# A search among films with (10-10) faces for a given surface energy

A search was undertaken among 9 films with (10-10) faces for a surface energy of 0.39 J/m², within 0.06 J/m². Candidates are treated individually, with SevenNet-0 in SevenNet.

The mean nearest-neighbour distance of each candidate is known from earlier calculations and is listed below.

```
candidate         crystal structure    film  mean nearest-neighbour distance (Å)
TiPdGe(10-10)                 P-62m  15.1 Å                                 2.57
Ta2C(10-10)               CdI2 type  10.7 Å                                 2.16
InSb(10-10)                wurtzite  15.9 Å                                 2.85
Li2Mg3Au(10-10)               P-3m1   8.0 Å                                 2.81
In3Ni2(10-10)                 P-3m1   3.8 Å                                 2.56
Ti3Nb3Bi2(10-10)                R32  10.8 Å                                 2.70
Hf2CO(10-10)                   R-3m   4.7 Å                                 2.11
Zr2HfN3(10-10)                P-3m1   5.5 Å                                 2.10
TaN(10-10)                NiAs type  12.5 Å                                 2.19
```

For films with (10-10) faces, a larger mean nearest-neighbour distance has mostly been accompanied by a lower surface energy in earlier results. This relation is used to direct the search.

The first candidate is TaN(10-10), whose surface energy comes out as 1.43 J/m².

As the value is too high, the search moved to a larger mean nearest-neighbour distance, taking TiPdGe(10-10) (2.57 Å). The outcome was 1.38 J/m².

The last result is too high, so a crystal with a larger mean nearest-neighbour distance was taken next: InSb(10-10), with a mean nearest-neighbour distance of 2.85 Å. It gave 0.29 J/m².

A linear estimate from the last two results suggests a mean nearest-neighbour distance of roughly 2.82 Å. The closest remaining candidate is Li2Mg3Au(10-10), with 2.81 Å, whose calculation yielded 0.61 J/m².

The search now ends without a result. According to the results so far and the rule that directed the search, a mean nearest-neighbour distance between 2.81 Å and 2.85 Å would be needed. None of the candidates not yet tried has a value in that range. The closest result belongs to InSb(10-10), with 0.29 J/m².